# Finding a crystal with a wanted minimum direct gap among crystals that contain silicon

This search goes through 11 crystals that contain silicon to find one with a minimum direct gap of 6.1 eV, within 0.2 eV. The minimum direct gap is calculated with MS2 in VASP, one candidate at a time. As a preparation step, all crystal structures were relaxed with PBEsol.

Before starting, here is the mean atomic mass of each candidate, which is already known.

\begin{tabular}{lr}
\hline
candidate & mean atomic mass (u) \\
\hline
SiGe (zinc blende) & 50.4 \\
Si3GeC2 (Cc) & 30.2 \\
Si3Ge (Imm2) & 39.2 \\
BaAlSiH (P3m1) & 48.4 \\
SiO2 (P1) & 20.0 \\
TiSiC2 (R3m) & 25.0 \\
Si4SnC5 (I-4) & 29.1 \\
SiO2 (P4\_32\_12) & 20.0 \\
SiGeO4 (Imm2) & 27.5 \\
TiSiO4 (C2) & 23.3 \\
ZrHfSi2O8 (I-4m2) & 37.8 \\
\hline
\end{tabular}

Among crystals that contain silicon, those with a higher mean atomic mass have mostly shown a smaller minimum direct gap in earlier results. That rule guides the choice here.

First on the list is TiSiC2, which gives a minimum direct gap of 1.6 eV. That falls short, so the next candidate is SiO2 (P1), with a lower mean atomic mass of 20.0 u. Its result is 6.2 eV. This is the crystal we were looking for, so the search is finished.